### VO2 (P4_2/mnm) and pressure: a step-by-step search for a wanted lattice parameter c

The task is to find the pressure at which VO2 (P4_2/mnm) has a lattice parameter c of 2.831 Å, give or take 0.002 Å. We use r2SCAN in the unnamed plane-wave code and try one setting after another. Only 0, 2.5, 5 and 10 GPa are available as settings for the runs, and any answer must be chosen from among them.

A first run at 2.5 GPa gives us 2.822 Å. Because the current value is too low, we need to push it the other way. Here a basic physical fact helps: pressure usually shortens the lattice parameters. Following it, we choose 0 GPa and obtain 2.830 Å. That result is close enough to the target, 2.831 Å, and the search ends after two runs.